## Finding a target mean nearest-neighbour distance among crystals of two elements

One candidate at a time, the mean nearest-neighbour distance of 14 crystals of two elements is calculated with PET-OMAD-S in UPET 0.3.1 until one comes to 2.759 Å, within 0.040 Å.

Each candidate's mean atomic mass is available in advance, as listed here.

```
candidate    structure  mean atomic mass (u)
SrMg2             Cmcm                 45.41
RbN3            P4/mmm                 31.87
Al5Mo           P6_322                 38.48
PdSi             P2_13                 67.25
TaCu            P4/mmm                122.25
IrSn         NiAs type                155.47
Si11Sn              Cm                 35.64
MgF2          fluorite                 20.77
Mg5Cd            P-62m                 38.99
MgZn2      cubic Laves                 51.69
SiGe11              Cm                 68.92
BaPb2        CdI2 type                183.91
LaPb3       Cu3Au type                190.13
ZrS2              Pa-3                 51.78
```

In earlier results for crystals of two elements, the mean nearest-neighbour distance is mostly larger when the mean atomic mass is higher. This is used to choose the next candidate.

Starting with LaPb3 gives a mean nearest-neighbour distance of 3.468 Å. The result exceeds the target. Next is a crystal with a lower mean atomic mass, TaCu (122.25 u), which gives 2.726 Å. This crystal meets the criterion, so no further candidates are checked.